The density of In5As4P (I-4) should come to 5.362 g/cm³, within 0.009 g/cm³. I search over the biaxial strain in the (001) plane, with PBEsol in VASP. Only -2, -1, 0, +1 and +2 % can be computed, so I stay with those.

At 0 % the result is 5.433 g/cm³. Current result: too high. Because stretching a crystal usually lowers its density, the next setting is +1 %. It gives 5.389 g/cm³. The last two points, joined by a straight line, put the target near +1.6 %. Closest available: +2 %. It gives 5.346 g/cm³. I found no setting within the tolerance. Between the neighbours +1 % and +2 % the result passes 5.362 g/cm³, at about +1.6 % if I draw a straight line. The nearer of the two is +2 %, with 5.346 g/cm³.